Problem: at which biaxial strain in the (0001) plane does the band gap of Al4GaInN6 (P3m1) reach 2.59 eV, within 0.01 eV? I answer this with GLLB-SC calculations in GPAW 26.7.0. I did not relax the structures again, as this had been done beforehand with PBEsol. I can only carry out calculations at -0.75, 0, +0.75 and +1.5 % and at no other setting.

The first run, at +0.75 %, gives 2.73 eV. Since the result is too high and a single run shows no direction, I add a run at 0 %. It yields 2.67 eV. I draw a straight line through the last two results. It meets the target near -1.00 %, so I run at -0.75 %, the closest setting, and get 2.59 eV. This satisfies the tolerance, so no further run is needed.